The target is a maximum zone-centre phonon frequency without LO shift of 953 cm⁻¹, within 20 cm⁻¹, among 11 crystals that contain silicon. Each candidate is calculated in turn with PET-OMAD-S, using UPET. Earlier calculations give the mean nearest-neighbour distance of each candidate, as listed below.

| candidate | structure | mean nearest-neighbour distance (Å) |
|---|---|---|
| Ti3NbSi2C2 | Pmm2 | 2.246 |
| ZrTiTa2Si4 | Pm | 2.511 |
| HfSiO | P4/nmm | 2.209 |
| HfWSi | Pnma | 2.572 |
| TaW2Si3 | Cm | 2.528 |
| Hf3Si3N8 | P31c | 1.819 |
| ZrSiGeC | P3m1 | 2.098 |
| W3Si | Pm-3n | 2.523 |
| ZrPtSi | half-Heusler | 2.630 |
| Si2SnPbO8 | Cmmm | 1.846 |
| PtSi | P2_13 | 2.449 |

Earlier results for crystals that contain silicon show that those with a larger mean nearest-neighbour distance mostly have a lower maximum zone-centre phonon frequency without LO shift. This guides the choice among the candidates.

1. ZrSiGeC comes first. Its maximum zone-centre phonon frequency without LO shift is 632 cm⁻¹.
2. Since the result falls short of the target, Hf3Si3N8 follows, its mean nearest-neighbour distance being smaller at 1.819 Å. The result is 944 cm⁻¹.

The answer is Hf3Si3N8, whose result of 944 cm⁻¹ meets the target after two runs.